For CaCl2 (rutile), the pressure is sought at which the density equals 2.415 g/cm³ to within 0.020 g/cm³. The runs were made in MACE with MACE-MPA-0. Calculations can be carried out only at the following settings: 0, 1.5, 3 and 6 GPa.

A first run was made at 0 GPa, giving 2.100 g/cm³.

It is known that pressure raises the density. As the current value is too low, 3 GPa is chosen for the next run, and a value of 2.279 g/cm³ is obtained.

The linear estimate based on the last two runs is about 5.3 GPa. Since 6 GPa is the nearest available setting, it was chosen, giving 2.418 g/cm³.

As the target is reached within the tolerance, the search is stopped. Three runs were made in all.